# Target in-plane stress of SrRuO3 (I4/mcm): determination of the biaxial strain in the (001) plane

At which biaxial strain in the (001) plane does the in-plane stress of SrRuO3 (I4/mcm) reach -5.932 GPa, within 0.500 GPa? Calculations with MACE-MPA-0 in MACE answer this. Runs can be performed at -3, -1.5, +1.5 and +3 % and at no other setting.

At +1.5 %, the first result is 2.478 GPa. The value so far is too high. Since more stretching needs more tensile stress, the next setting is -1.5 %, which gives -2.705 GPa.

The last two runs, joined by a straight line, reach the target at about -3.4 %. The run at -3 %, the nearest setting, yields -5.917 GPa. This meets the target within the tolerance, and no further runs are needed.

The table lists every run above in the order in which it was made.

```
strain (%)  in-plane stress (GPa)
1.5                         2.478
-1.5                       -2.705
-3                         -5.917
```